The aim was to find the biaxial strain in the plane normal to [001] at which the volume per atom of Au (fcc) reached 17.41 Å³, within 0.01 Å³. This was determined by calculations with r2SCAN in the unnamed plane-wave code. Calculations could be carried out only at -3, -2.5, -2, -1.5, -1, -0.5 and 0 %.

Starting at 0 %, the calculation returned 17.54 Å³. The value so far was too high. Since stretching a crystal usually gives it more volume, the next run used −1.5 %, which gave 17.48 Å³. A linear estimate from the last two runs gave about −3.25 %, and the calculation was therefore made at −3 %, the nearest setting, yielding 17.37 Å³. The straight line through the two most recent results crossed the target near −2.45 %. At −2.5 %, the nearest available setting, the result was 17.41 Å³. This was within the tolerance, and the search ended.